### The effective electron mass across crystals that contain strontium and the crystal closest to a target

Which of these 11 crystals that contain strontium has an effective electron mass of 0.505 mₑ, within 0.009 mₑ? We calculate the effective electron mass one candidate at a time with PW91 in SIESTA 5.4.2. Before these calculations, the structures had been relaxed with PBE. For each candidate, the band gap is already known from earlier calculations, as listed here.

```
candidate    structure  band gap (eV)
Sr2TiSnO6         P4/m          2.231
Sr2ZrSnO6         P4/m          2.864
Sr2ZrHfO6       P4/mmm          3.347
BaSrHfPbO6       F-43m          2.008
SrLa2SnO6          R32          1.634
BaSr3Sn4O12      P-42m          1.199
Sr2HfSnO6         P4/m          3.052
SrLu2SnO6          R32          0.979
Sr2ZrSnO6       P4/mmm          2.135
Ba3SrSn4O12      P-42m          0.804
Sr3Zr2HfO9       P-3m1          3.343
```

Earlier results for crystals that contain strontium show that those with a larger band gap mostly have a larger effective electron mass. We use this to choose the next candidate.

For Sr2ZrSnO6 (P4/m), the first candidate, the effective electron mass is 0.420 mₑ.

The result falls short, so we pick Sr2ZrHfO6, whose band gap is larger at 3.347 eV. We get 0.508 mₑ.

That is close enough to 0.505 mₑ. This crystal is the answer, and the search took two runs.